# A hunt through sheets that contain aluminium for a given ionisation energy

The task: find, among 12 sheets that contain aluminium, a crystal whose ionisation energy comes within 0.10 eV of 7.85 eV. Quantum ESPRESSO computes one candidate after the other with PBE+D3(BJ).

From earlier calculations, the band gap of each candidate is known. The values are as follows.

\begin{tabular}{lrr}
\hline
candidate & form & band gap (eV) \\
\hline
Al2PCl & single layer & 0.656 \\
Al2SeS & single layer & 2.075 \\
AlBr3 & 2 layers & 3.792 \\
AlCl3 & 3 layers & 5.252 \\
AlHO2 & 2 layers & 4.457 \\
Al2Cu2Bi2S3Cl8 & single layer & 1.354 \\
AlAgCl4 & 3 layers & 2.965 \\
AlBN2 & single layer & 3.315 \\
AlB3P2N2 & single layer & 1.674 \\
AlAuSe2 & 2 layers & 0.533 \\
AlClO & 2 layers & 5.780 \\
MgAl2H8 & 3 layers & 4.499 \\
\hline
\end{tabular}

Earlier results for sheets that contain aluminium show that those with a larger band gap mostly have a higher ionisation energy as well. This trend guides the choice of candidates.

First up is Al2SeS, yielding 6.06 eV. That is too low, so we pick a crystal with a larger band gap: AlCl3, with 5.252 eV. It gives 7.78 eV. This is the crystal the search is after, found after two runs.